We sought the pressure at which the band gap of SnS2 (CdI2 type) reaches 1.693 eV to within 0.030 eV, using HSE06@PBE calculations in GPAW 26.7.0. The geometries were taken from earlier relaxations performed with PBE+D3(BJ). Runs are available at 0, 1.5, 3, 4.5 and 6 GPa and at no other settings.

An initial calculation at 0 GPa returned 2.030 eV.
An extreme setting was used for the first run, and its value exceeded the target. The remaining candidates therefore all lay to one side of it. Moving to 3 GPa gave 1.692 eV.
With this value inside the tolerance, the search was concluded.